The aim was a mean nearest-neighbour distance of 2.453 Å for Ti5Nb2NiSi8 (Pm), with a tolerance of 0.002 Å, reached by varying the biaxial strain in the (001) plane. All runs were done in VASP at the r2SCAN level. Runs were available for -1, 0, +1 and +2 %, and only for these.

The search began at 0 %, which gave 2.434 Å. The value so far was too low. Because stretching a crystal usually moves its atoms apart, the next run used +1 %, which gave 2.444 Å. A linear estimate from the last two runs put the target at about +1.9 %. The run was made at +2 %, the closest setting available, and gave 2.454 Å. This was within the tolerance, and the search ended after three runs.